## Finding the share of S replaced by Se that gives ZnS (wurtzite) a chosen volume per atom

This part searches for a value of the share of S replaced by Se that brings the volume per atom of ZnS (wurtzite) to 22.5 Å³. Results within 0.2 Å³ count as a match. The method is PBEsol, and the program is VASP 6.6.1. The calculations can only be done at 0, 16.7, 50, 83.3 and 100 %.

At 83.3 %, the first run gives 21.9 Å³.

So far the value is too low. A single run cannot show the direction. The next run is at 16.7 %. It gives 19.7 Å³.

The last step was in the wrong direction. The search turns around. The run at 100 % gives 22.4 Å³.

This result is within the tolerance of the target. The search ends here.